Using optB88-vdW in SIESTA, I looked for the biaxial strain in the (001) plane at which the band gap of TaNbO5 (P2/m) equals 2.502 eV to within 0.020 eV. The atomic positions and cells had been relaxed with r2SCAN before I ran these calculations. Only the following settings could be computed: -2.4, -1.2, 0, +1.2 and +2.4 %.

I started at 0 % and got 2.608 eV. The result is too high, and I do not yet know which way to turn. At +2.4 %, I get 2.406 eV. Drawing a straight line through the last two results, I expect the target near +1.3 %. I ran the closest available setting, +1.2 %, and got 2.512 eV. This is within the tolerance, so the search is over.